We want the band gap of Ca2SnO4 (Pbam) to be 2.78 eV, within 0.01 eV. The question is which strain along [001] under uniaxial stress gives this. Calculations with vdW-DF-cx in VASP answer it. The atomic positions and cells had already been relaxed with PBE. A calculation is possible at -1.5, -1, -0.5 and 0 %, but at no other setting.

The first setting is 0 %. The value there is 2.71 eV. Step 2. The value from the first run is too low. That run used an end setting, so all remaining settings lie on one side of it. We take -0.5 % next. The result is 2.74 eV. By a linear estimate, the target is reached at about -1.17 %. We take -1 %, the nearest setting. The run gives 2.77 eV. The target of 2.78 eV is reached within the tolerance. The search ends after three runs.